### Tuning the effective electron mass of ZrSi2GeO8 (C2/m) by pressure

Using VASP 6.6.1 with MS2, we searched for the pressure that brought the effective electron mass of ZrSi2GeO8 (C2/m) to 0.92 mₑ, within a tolerance of 0.01 mₑ. Only the settings 0, 2, 4, 6 and 8 GPa were available for the calculations.

The first run, at 4 GPa, gave 0.96 mₑ. The result exceeded the target. Since one run could not indicate the direction, a further run followed at 6 GPa, which gave 0.99 mₑ. A linear estimate based on the last two runs gave about 1.3 GPa, and the next calculation was made at the nearest setting, 2 GPa. It gave 0.92 mₑ. The result was accordingly accepted as matching the target of 0.92 mₑ, and the search was stopped.